Using r2SCAN in VASP, we will calculate the minimum optical phonon frequency of 12 crystals with the Heusler structure one by one until we find one at 250.60 cm⁻¹, allowing a deviation of 9.00 cm⁻¹. The following table shows the mean atomic mass of each candidate, known in advance.

```
candidate  mean atomic mass (u)
MgIr2Si                   109.2
VAlFe2                     47.4
CrCo2Ge                    60.6
Ba2AuAs                   136.6
AlFeCo2                    50.2
ScPt2Sn                   138.5
MnAlCu2                    52.3
KAg2Sb                     94.1
MnAlNi2                    49.8
TiCo2Ge                    59.6
CuAg2Sn                    99.5
Ca2AuAs                    88.0
```

For crystals with the Heusler structure, earlier results show a common pattern: when the mean atomic mass is higher, the minimum optical phonon frequency is mostly lower. Let's use that to pick candidates.

1. The first candidate is ScPt2Sn, and its minimum optical phonon frequency comes out as 32.39 cm⁻¹.
2. Because the result is too low, we choose AlFeCo2, whose mean atomic mass of 50.2 u is lower. Its result is 252.73 cm⁻¹.

This is the crystal we were looking for, so the search is finished.